# The effective electron mass of crystals of space group P-4m2: a search for a given value

Among 8 crystals of space group P-4m2, a crystal with an effective electron mass of 0.215 mₑ within 0.007 mₑ is sought. The candidates are calculated one after another with PBE+D3(BJ) in the unnamed plane-wave code. The band gap of each candidate, known from earlier calculations, is listed in the following table.

| candidate | band gap (eV) |
|---|---|
| SiGeS4 | 1.4 |
| Bi2SI2O | 1.2 |
| Bi2SBr2O | 1.2 |
| SiSnS4 | 1.2 |
| YGaN2 | 0.4 |
| Bi2SCl2O | 1.2 |
| SiPbS4 | 0.5 |
| CdCl2 | 3.0 |

The choice of candidates was guided by earlier results for crystals of space group P-4m2, according to which those with a larger band gap mostly show a larger effective electron mass.

1. A value of 0.379 mₑ is found for the first candidate, CdCl2.
2. To lower the result, a crystal with a smaller band gap is selected: SiGeS4 (1.4 eV). Its calculation yields 0.424 mₑ.
3. Contrary to expectation, the calculation of SiGeS4 moves the result away from the target. The band gap is thus not all that counts, and the search is continued. To lower the result, a crystal with a smaller band gap is selected: YGaN2 (0.4 eV). Its calculation yields 0.222 mₑ.

The target of 0.215 mₑ is reached within the tolerance, and the search was completed after three runs with this crystal.